### Screening crystals of space group R3m that contain sulfur by maximum zone-centre phonon frequency without LO shift

We search 9 crystals of space group R3m that contain sulfur for a maximum zone-centre phonon frequency without LO shift of 509.0 cm⁻¹, within 10.0 cm⁻¹, calculating one candidate at a time with PET-OMat-S in UPET. Earlier calculations tell us the bulk modulus of all the candidates. Let us write them down.

| candidate | bulk modulus (GPa) |
|---|---|
| CrCdS2 | 58 |
| Mg3Cd2TeS4 | 48 |
| Mg5Se2S3 | 49 |
| Be3Cd2TeS4 | 59 |
| MgBe3HgS5 | 69 |
| Mg4Hg4Se3S5 | 48 |
| GePbTeS | 30 |
| Mg2Pb3Se2S3 | 53 |
| NaCrSeS | 53 |

Among crystals of space group R3m that contain sulfur, a higher bulk modulus mostly goes with a higher maximum zone-centre phonon frequency without LO shift, judging by earlier results. That guides our choice here.

We try CrCdS2 first and find 286.4 cm⁻¹. The result is below the target, so we go for a higher bulk modulus. With MgBe3HgS5, at 69 GPa, we get 629.8 cm⁻¹. That lands too high. We choose Be3Cd2TeS4, which has a lower bulk modulus of 59 GPa, and get 605.1 cm⁻¹. Look at what the three runs give us. Together with the search rule, they say the crystal we want has a bulk modulus between 58 GPa and 59 GPa, with 509.0 cm⁻¹ as the aim. No candidate we have not tried yet lands in that range, so the search stops here. The nearest value belongs to Be3Cd2TeS4, at 605.1 cm⁻¹.